Which of 13 crystals that contain germanium has a band gap of 7.05 eV, within 0.10 eV? The band gap is calculated for one candidate at a time with HSE06 in VASP. Structures had previously been relaxed with rev-vdW-DF2. For each candidate the mean atomic mass is known beforehand:

| candidate | structure | mean atomic mass (u) |
|---|---|---|
| GeH4 | P2_12_12_1 | 15.33 |
| InGe2SbS5 | P3m1 | 60.24 |
| MgGe2SnTe5 | P3m1 | 102.92 |
| ScGe2SbS5 | P3m1 | 52.48 |
| GaGe2BiS5 | P3m1 | 64.92 |
| Zn3GeO4 | R3m | 41.60 |
| V2Ge2Te5 | P-3m1 | 98.35 |
| Ge4Sb3Br3 | P2_1/m | 89.55 |
| MgTi2GeO6 | R3 | 28.87 |
| YGe2SbSe5 | P3m1 | 83.42 |
| Sc2Ge2Se5 | P-3m1 | 70.00 |
| Sc4GeTe7 | P-3m1 | 95.47 |
| Ge2As2Te4S | R3m | 93.06 |

Among crystals that contain germanium, a higher mean atomic mass has mostly gone with a smaller band gap in earlier results. The choice of candidates follows this rule.

The first calculation, of Sc4GeTe7, yields 1.13 eV.

Since the value is too low, GeH4 follows, with its lower mean atomic mass of 15.33 u. The result is 7.06 eV.

This meets the target of 7.05 eV within the tolerance, so the crystal is the one looked for.